Setting the density of HfPtSi (Pnma) through the strain along [001] under uniaxial stress

Which strain along [001] under uniaxial stress gives HfPtSi (Pnma) a density of 13.98 g/cm³, within 0.02 g/cm³? Runs with PET-OMat-S+D3(BJ) in UPET 0.3.1 settle the question. Calculations are available only at the following settings: -3, -1.5, 0, +1.5 and +3 %.

The search begins at 0 %, with a result of 14.15 g/cm³.

It is known that stretching a crystal usually lowers its density. As the value is too high, the search moves to +1.5 % and obtains 14.06 g/cm³.

A straight line through the last two runs reaches the target at about +2.8 %. The nearest available setting, +3 %, gives 13.97 g/cm³.

The value falls inside the tolerance around the target, 13.98 g/cm³, and the search ends.

The table lists each of these runs in sequence.

| strain (%) | density (g/cm³) |
|---|---|
| 0 | 14.15 |
| 1.5 | 14.06 |
| 3 | 13.97 |